# Tuning the lattice parameter b of Si3Ge2SnN8 (Pm) through the share of N replaced by C

For Si3Ge2SnN8 (Pm), we look for the share of N replaced by C that brings the lattice parameter b to 3.0415 Å, allowing a deviation of 0.0010 Å, and we do so by running PET-OMat-S calculations in UPET. The only settings at which we can run the calculation are 0, 4.17, 6.25 and 12.5 %.

Our first run is made at 4.17 % and returns 3.0649 Å.

The value is above the target, but from one run alone we cannot tell in which direction to go. A second run at 12.5 % gives 3.0420 Å. Since this is within the tolerance of the target, the search ends at this point.